For LiZr2InNi (Cmmm), the question was which biaxial strain in the (001) plane would bring the in-plane stress to 0.745 GPa, within 0.080 GPa. Runs with PBE in VASP were made to settle it. Only -1, -0.5, +0.5 and +1 % were open to calculation, so the answer had to be chosen from among these values.

We began at +0.5 % and obtained 0.382 GPa. At this stage the value was too low. It is known that more stretching needs more tensile stress. The search therefore continued with +1 %, and the result was 0.751 GPa. The value was within the tolerance of the target, which ended the search.